The task is to find the biaxial strain in the (0001) plane at which Co3Ir (P-6m2) has a density of states near the Fermi level of 1.171 states/eV per atom, to within 0.004 states/eV per atom. Each run uses PBE in FLEUR. All calculations start from structures that had been relaxed with PBEsol. Runs can only be done at -2, -1, 0, +1 and +2 %. Nothing in between is available.

Starting at 0 %, the calculation returns 1.211 states/eV per atom.

With the value too high and no trend from one run, the next calculation at −2 % gives 1.174 states/eV per atom. This lies within the tolerance, and the search ends.